The aim is the shear strain between [110] and [001] at which the product of resistivity and mean free path of Mo (bcc) comes to 6.169 ×10⁻¹⁶ Ω m², within 0.004 ×10⁻¹⁶ Ω m². The runs use r2SCAN in the unnamed code. Calculations are available only at 0, +1.5, +3 and +4.5 %.

Run one, at 0 %: 6.241 ×10⁻¹⁶ Ω m². An extreme setting was tried first and returned a value above the target. The search continues on the one side left, with +3 %, which gives 6.156 ×10⁻¹⁶ Ω m².

Since the target falls between the values at 0 % and +3 %, the run at +1.5 %, between them, comes next and gives 6.170 ×10⁻¹⁶ Ω m². This is within the tolerance, so the search ends. Interpolating between the runs places exactly 6.169 ×10⁻¹⁶ Ω m² at about +1.61 %.